For Al4SbAs2P (Pm), the strain along [001] under uniaxial stress is varied until the mean nearest-neighbour distance reaches 2.450 Å within 0.001 Å, with each run calculated by PET-MAD-S 1.6 in UPET. The choice is limited to -0.75, 0, +0.75 and +1.5 %, because runs were possible only at these settings.

At 0 %, the first calculation gives 2.454 Å. Up to this point the value was too high. It is known that stretching a crystal usually moves its atoms apart, so the search moved to -0.75 % and obtained 2.450 Å. This meets the target within the tolerance, which ended the search.